Which of 10 tin-doped crystals that contain nitrogen has a change in volume per atom of 1.61 %, within 0.10 %? The change in volume per atom is calculated with SevenNet-l3i5 in SevenNet for one candidate at a time. Earlier calculations give the following values of distance to the site's neighbours for the candidates.

\begin{tabular}{lrrr}
\hline
candidate & crystal structure & defect & mean distance to neighbours (Å) \\
\hline
ZrHfTiN3 & P3m1 & Sn-doped, +3\% biaxial strain in the (0001) plane, cell of 24 atoms & 2.261 \\
Hf2TaNbN4 & P-6m2 & Sn-doped, cell of 32 atoms & 2.410 \\
V3Al3N8 & R3 & Sn-doped, cell of 28 atoms & 2.093 \\
CuAsN2 & I-42d & Sn-doped, cell of 32 atoms & 2.088 \\
TiN & rock salt & Sn-doped, cell of 32 atoms & 2.181 \\
Sc3InN4 & C2/m & Sn-doped, cell of 32 atoms & 2.250 \\
Al5GaN6 & Cm & Sn-doped, cell of 24 atoms & 2.160 \\
Si3Ge9N16 & P1 & Sn-doped, cell of 28 atoms & 2.021 \\
Si3Ge3N8 & Pm & Sn-doped, cell of 28 atoms & 2.005 \\
Ti2NbN3 & I4/mmm & Sn-doped, cell of 30 atoms & 2.183 \\
\hline
\end{tabular}

Among tin-doped crystals that contain nitrogen, a larger distance to the site's neighbours mostly goes with a smaller change in volume per atom, according to earlier results. The search uses this.

Starting with Sn-doped CuAsN2, the calculation gives 2.74 %.

Above target. Sn-doped Ti2NbN3, whose distance to the site's neighbours is larger at 2.183 Å, gives 1.63 %.

Sn-doped Ti2NbN3 meets the target of 1.61 % with 1.63 %, after two runs.